# Using the strain along [001] under uniaxial stress to reach a given maximum zone-centre phonon frequency without LO shift for C (diamond)

For C (diamond), which strain along [001] under uniaxial stress gives a maximum zone-centre phonon frequency without LO shift of 1308 cm⁻¹, to within 2 cm⁻¹? Calculations with vdW-DF-cx, run in SIESTA, will tell us. The runs are restricted to -3, -2, -1 and 0 %, and no other settings can be used.

At -2 %, the first calculation gives 1337 cm⁻¹.

This is too high. With only one run it is not clear which way to go, so a second run is made at -3 %. It gives 1350 cm⁻¹.

A straight line through the last two runs reaches the target at about +0.2 %. The nearest available setting is 0 %, which gives 1309 cm⁻¹.

The target of 1308 cm⁻¹ is met within the tolerance, and the search ends here.